Screening Debye temperatures of crystals of space group P-3m1

This entry looks for a Debye temperature of 425 K, to within 20 K, among 8 crystals of space group P-3m1, calculating one candidate at a time with GFN1-xTB in tblite 0.8.0. Candidates and their known mean atomic mass:

```
candidate,mean atomic mass (u)
Ti3CN2,30.60
Al2AsP,39.96
SiSn5,103.61
SiC5,14.69
Al3AsP2,36.30
SiSn,73.40
SiGe,50.36
GeSn,95.67
```

Previous data on crystals of space group P-3m1 link a higher mean atomic mass to a lower Debye temperature in most cases, and that steers which candidate comes next.

Starting with Al2AsP, the result is 333 K. Since this falls short, a candidate with a lower mean atomic mass is chosen: Al3AsP2 (36.30 u), which returns 433 K. That matches the target within tolerance, and the search ends with this crystal.